We searched 10 crystals of space group R3 for a crystal whose minimum direct gap equals 3.310 eV to within 0.090 eV, calculating one candidate at a time with LDA in GPAW 26.7.0. The geometries used here were taken from earlier relaxations with r2SCAN.

The following table gives the mean atomic mass of each candidate, which was available beforehand.

| candidate | mean atomic mass (u) |
|---|---|
| YAl2GaO6 | 31 |
| CsHgAs3O6 | 59 |
| Li2ZrWO6 | 38 |
| LuAl2GaO6 | 39 |
| Zn2SiSnO6 | 37 |
| CsZnAs3O6 | 47 |
| AlGa3O6 | 33 |
| TaNbAg2O6 | 59 |
| LuAl3O6 | 35 |
| CsCdAs3O6 | 51 |

Earlier results for crystals of space group R3 showed that those with a higher mean atomic mass mostly had a smaller minimum direct gap. This guided the choice of candidates. Starting with LuAl3O6, we obtained 5.089 eV. The value was above the target. A crystal with a higher mean atomic mass, CsHgAs3O6 at 59 u, was calculated next and yielded 1.820 eV. The straight line through the previous two results reached the target at a mean atomic mass of about 48 u. Among those left, CsZnAs3O6 was nearest, at 47 u, and its result was 2.913 eV. From the last two results, a straight line indicated a mean atomic mass of about 43 u. Of the crystals not yet calculated, LuAl2GaO6 (39 u) was closest and gave 4.038 eV. The search ended without a match. From the results obtained and the rule that guided the search, the mean atomic mass of the wanted crystal was expected to lie between 39 u and 47 u, but none of the untried candidates fell in that range. The closest result was that of CsZnAs3O6, at 2.913 eV.